Target shear modulus: a search among crystals that contain hafnium

This memo tracks a search through 10 crystals that contain hafnium for a shear modulus of 73.28 GPa, within 5.00 GPa. Each candidate is run separately with PET-OMat-S in UPET. Here is the mean nearest-neighbour distance of each candidate, taken from earlier calculations:

```
candidate      structure  mean nearest-neighbour distance (Å)
HfNiSi2             Pmma                                 2.45
HfTi7Si7Ge            Pm                                 2.51
Ca2Mg2ScHfGe4       Amm2                                 2.74
HfCoNi              Imma                                 2.56
HfV3C4              C2/m                                 2.08
HfN            NiAs type                                 2.30
Zr3Hf2CN4           I4mm                                 2.27
ZrHfTaN3            P3m1                                 2.24
HfWN2              P-3m1                                 2.23
Hf3TaC4             R-3m                                 2.29
```

For crystals that contain hafnium, earlier results point to a trend: as the mean nearest-neighbour distance goes up, the shear modulus mostly goes down. So a larger mean nearest-neighbour distance suggests a lower shear modulus, and we pick accordingly.

First up is Zr3Hf2CN4, with a shear modulus of 144.26 GPa. The result is above target, so a larger mean nearest-neighbour distance is called for. HfCoNi has 2.56 Å and comes out at 73.39 GPa. So this is the one, and the search ends here.